### Searching crystals of three elements for a target maximum zone-centre phonon frequency without LO shift

The task is to identify which of 12 crystals of three elements reaches a maximum zone-centre phonon frequency without LO shift of 277.4 cm⁻¹ within 20.0 cm⁻¹. Calculations with PBE in CP2K treat one candidate at a time. The bulk modulus of the candidates, as obtained in earlier calculations, is summarised in the following table.

| candidate | bulk modulus (GPa) |
|---|---|
| GeSn3Pb2 (Imm2) | 32.32 |
| RuWC2 (P3m1) | 247.00 |
| NbNiMo2 (Heusler) | 210.68 |
| SiGe7Sn2 (R3m) | 53.56 |
| ZrTaC2 (P4/mmm) | 278.05 |
| CoPd2Si6 (I4/mmm) | 135.19 |
| LuPtBi (half-Heusler) | 94.68 |
| AlInAs2 (P-4m2) | 57.39 |
| Hf4ZnPt (C2/m) | 129.16 |
| AlInP2 (P-4m2) | 70.03 |
| TiTaC2 (P4/mmm) | 293.00 |
| GaAgSi (half-Heusler) | 68.59 |

Among crystals of three elements, a higher bulk modulus mostly goes with a higher maximum zone-centre phonon frequency without LO shift, according to earlier results. The search makes use of this.

The first candidate is ZrTaC2, with a maximum zone-centre phonon frequency without LO shift of 631.1 cm⁻¹. This result is too high, so the next candidate has a lower bulk modulus: LuPtBi, with 94.68 GPa. It gives 129.9 cm⁻¹. From a linear estimate, the target corresponds to a bulk modulus of about 148.64 GPa. The search continues with CoPd2Si6, whose bulk modulus of 135.19 GPa is nearest, and obtains 380.2 cm⁻¹. A straight line through the previous two results reaches the target at a bulk modulus of about 118.55 GPa. Calculating Hf4ZnPt, the closest remaining candidate at 129.16 GPa, gives 171.5 cm⁻¹. The search ends without a match. According to the results obtained and the rule guiding the search, the wanted crystal should have a bulk modulus between 129.16 GPa and 135.19 GPa, yet no candidate still untried falls in this range. The nearest value, 380.2 cm⁻¹, belongs to CoPd2Si6.